An effective electron mass of 0.129 mₑ, to within 0.007 mₑ, is wanted from among 9 crystals that contain cadmium. The effective electron mass is worked out in GPAW 26.7.0 with r2SCAN, one crystal at a time. Earlier calculations give the minimum direct gap of each candidate, as listed below.

```
candidate,structure,minimum direct gap (eV)
Cd7Te5SeS,Cm,0.92
Cd5HgS6,P3m1,1.08
Cd7HgSe8,P3m1,0.67
ZnCd4HgTe6,Pm,0.88
Mg2Cd3Hg3Te8,P222,0.94
Mg2ZnCdSe4,Cm,2.00
HfCd4SiO8,P2/m,1.83
MgZnCd2O4,Cmc2_1,1.00
Mg2Zn5CdO8,Cm,1.33
```

Earlier results for crystals that contain cadmium show that those with a larger minimum direct gap mostly have a larger effective electron mass. This guides the choice here, though the rule is drawn from crystals that contain cadmium only.

The search starts with Cd7Te5SeS, whose effective electron mass comes out at 0.094 mₑ. Since the value is too low, Cd5HgS6 is chosen for its larger minimum direct gap of 1.08 eV. Its result is 0.132 mₑ. The crystal matches the target of 0.129 mₑ, so no further crystals need checking.